The aim is to find the biaxial strain in the (001) plane at which ZnS (zinc blende) has a band gap of 2.876 eV, to within 0.001 eV. The runs use r2SCAN in Quantum ESPRESSO 7.5. The geometries used here had been relaxed with LDA first. Only a fixed set of settings can be run here: -2, -1, 0, +1 and +2 %.

Run one is at 0 % and yields 2.868 eV. That falls short of the target. A second run at +1 % should show the direction, and it gives 2.780 eV. That step went the wrong way, so the next run is on the other side, at -1 %. It gives 2.876 eV. Close enough to the target of 2.876 eV. The search ends after three runs.